Finding the strain along [110] under uniaxial stress that gives NiCu2Ag (I-4m2) a desired volume per atom

The question addressed here is at which strain along [110] under uniaxial stress the volume per atom of NiCu2Ag (I-4m2) reaches 11.915 Å³, within 0.009 Å³, and it is answered by LDA calculations in SIESTA. Calculations are available only at -2.4, -1.2, 0, +1.2 and +2.4 %, so the answer can be given only in terms of these settings.

The first run, at 0 %, gives 12.002 Å³.

It is established that stretching a crystal usually gives it more volume. As the value found up to this point is too high, the search continued at -2.4 %, where the calculation gave 11.909 Å³.

This lies within the tolerance of the target, and the search therefore ends here.

Between the runs already made, the value of exactly 11.915 Å³ would be reached at roughly -2.25 %, according to an interpolation.